This search asks at which share of Te replaced by S Cd4Te3Se (Amm2) reaches a Debye temperature of 184.73 K, within 2.00 K. UPET with PET-OMAD-S supplies the values. The available runs use 0, 33.3, 66.7 and 100 %, and nothing lies in between.

The first run, at 100 %, gives 200.03 K. The search starts at the end of the available range, but the value there is too high. As a result, every remaining candidate lies on one side, and 66.7 % comes next. It yields 185.32 K. This meets the target of 184.73 K within the tolerance, after two runs in total.